This search looks for a volume per atom of 27.540 Å³, within 0.900 Å³, among 13 crystals of space group C2/m. Each candidate is calculated in turn with PET-MAD-S 1.6+D3(BJ) in UPET.

The table below lists the known mean atomic mass of each candidate.

| candidate | mean atomic mass (u) |
|---|---|
| PtSnSe2S2 | 89.31 |
| BiI | 167.94 |
| TiO2 | 26.62 |
| AuBiCl4 | 91.29 |
| Ba2LaNbO6 | 60.25 |
| SbBr3 | 90.37 |
| GeSeS | 61.22 |
| ZnCdCl4 | 53.27 |
| BiCl | 122.22 |
| ZnCd2Cl6 | 55.88 |
| As2Se3 | 77.35 |
| BiBr | 144.44 |
| Sc4AlN5 | 27.68 |

In earlier results for crystals of space group C2/m, a higher mean atomic mass usually accompanies a larger volume per atom. Candidates are chosen with this in mind. Our first candidate, BiCl, yields 31.760 Å³. The value lies above the target, so we move to a lower mean atomic mass. AuBiCl4 has 91.29 u and gives 27.670 Å³. The search is complete after two runs, as this crystal meets the target within the tolerance.